Hf2VN3 (P-3m1): density against biaxial strain in the (11-20) plane

At what biaxial strain in the (11-20) plane does the density of Hf2VN3 (P-3m1) reach 12.09 g/cm³, within 0.03 g/cm³? To be settled by PBEsol calculations in VASP 6.6.1. Possible settings for the runs: -2.4, -1.2, 0, +1.2 and +2.4 % only.

The first calculation, at 0 %, comes out at 11.95 g/cm³. −1.2 % next, because the value is too low and stretching a crystal usually lowers its density. Result: 12.09 g/cm³. That meets the target of 12.09 g/cm³ within tolerance. No further runs needed.